Search over biaxial strain in the (0001) plane for a target mean nearest-neighbour distance of In4SeSO4 (P-6m2)

For In4SeSO4 (P-6m2), the biaxial strain in the (0001) plane is sought at which the mean nearest-neighbour distance equals 2.3148 Å to within 0.0010 Å. The runs were made in VASP with PBEsol. For this question, results can be obtained at -1, -0.5, 0, +0.5 and +1 % only.

A first run was made at +1 %, giving 2.3294 Å. With the value so far being too high, the search is moved towards 0 %, because stretching a crystal usually moves its atoms apart. This run gives 2.3148 Å. With 2.3148 Å at 0 %, the target is reached within the tolerance after two runs.